Reaching a chosen density in KLaC2O6 (Cm) by adjusting the biaxial strain in the (001) plane

This work finds, by PBEsol calculations with VASP, the biaxial strain in the (001) plane for which the density of KLaC2O6 (Cm) equals 3.763 g/cm³ to within 0.009 g/cm³. We considered exclusively the values -1.5, 0, +1.5 and +3 %.

Starting from 0 %, the result is 3.703 g/cm³. The value so far is too low. Since stretching a crystal usually lowers its density, the next run uses -1.5 % and gives 3.762 g/cm³. This lies within the tolerance of the target, so the search ends after two runs.